Among 15 crystals that contain silicon, we want one whose mean nearest-neighbour distance is 2.6010 Å, within 0.0400 Å. The mean nearest-neighbour distance comes from MACE-MPA-0 calculations in MACE, one crystal at a time.

For every candidate, the mean atomic mass is known in advance. Here it is.

| candidate | structure | mean atomic mass (u) |
|---|---|---|
| Si3N4 | P6_3/m | 20.04 |
| Cr2MoSi | Ama2 | 57.01 |
| SiO2 | P4_32_12 | 20.03 |
| Co3Si | P6_3/mmc | 51.22 |
| NiIr2SiGe2 | P3m1 | 102.75 |
| Ti2SiGe | Cmmm | 49.11 |
| SiGeP2O | Cc | 35.73 |
| Si4GeSnO12 | C222 | 27.54 |
| MgZnSi2O6 | R3 | 24.18 |
| Ni4Ir4Si5Ge3 | Pm | 85.12 |
| TiWSi4 | Cmmm | 57.34 |
| Si3Ge2O10 | C2 | 25.97 |
| Si6SnC5 | Pmm2 | 28.94 |
| Nb2SiAs | P6_3/mmc | 72.20 |
| SiSn3O8 | Immm | 42.68 |

Earlier results for crystals that contain silicon show a pattern. Those with a higher mean atomic mass mostly have a larger mean nearest-neighbour distance. This guides our choice. First we calculate Co3Si. Its mean nearest-neighbour distance is 2.4575 Å. This is too low. So we pick a crystal with a higher mean atomic mass: TiWSi4, with 57.34 u. It gives 2.5955 Å. This is the crystal we were looking for.